Among 14 point defects in crystals that contain tin, a crystal is sought whose maximum gap near the Fermi level is 0.553 eV, within 0.100 eV. Each candidate is calculated in turn with PBEsol, using the unnamed plane-wave code. For each candidate, previous calculations provide the distance to the site's neighbours, as shown below.

| candidate | crystal structure | defect | mean distance to neighbours (Å) |
|---|---|---|---|
| Sr2SnO4 | Cmce | Ge-doped, cell of 28 atoms | 1.928 |
| ZnSnO3 | R-3 | 25% Ta | 2.016 |
| ThPdSn | half-Heusler | 12.5% As | 2.923 |
| SiGeSn2O8 | Imm2 | Sb-doped, cell of 48 atoms | 2.010 |
| Cu2ZnSnS4 | I-4 | Bi-doped, cell of 40 atoms | 2.653 |
| Mg2SnSe3 | Immm | Ga-doped, cell of 30 atoms | 2.816 |
| MgZnSn2O6 | R3 | Cu-doped, cell of 40 atoms | 2.056 |
| SiGeSnN4 | Pm | Sb-doped, cell of 28 atoms | 2.030 |
| Si3SnO8 | Immm | In-doped, cell of 48 atoms | 2.050 |
| ZnSnF6 | R-3 | Ga-doped, cell of 32 atoms | 1.911 |
| Si3Ge5Sn2 | C2 | Al-doped, cell of 30 atoms | 2.467 |
| Sn3Se5S | – | Cl-doped, sheet, cell of 27 atoms | 2.794 |
| Si2GeSnO8 | C2 | Sb-doped, cell of 48 atoms | 1.979 |
| ThSnI6 | P-31c | Y-doped, cell of 32 atoms | 2.998 |

For point defects in crystals that contain tin, previous results indicate that the maximum gap near the Fermi level is mostly smaller where the distance to the site's neighbours is larger. Candidates are chosen accordingly.

1. Starting with ZnSnO3 with 25% Ta, the result is 1.607 eV.
2. This is too high, so a crystal with a larger distance to the site's neighbours is taken next: Al-doped Si3Ge5Sn2, whose distance to the site's neighbours is 2.467 Å. It gives 0.400 eV.
3. Since the result is too low, Cu-doped MgZnSn2O6 is chosen next for its smaller distance to the site's neighbours of 2.056 Å. The result is 0.686 eV.

Status: no match. Wanted distance to the site's neighbours: between 2.056 Å and 2.467 Å, as inferred from the results so far and the search rule. Untried candidates in that range: none. Closest result: Cu-doped MgZnSn2O6, 0.686 eV.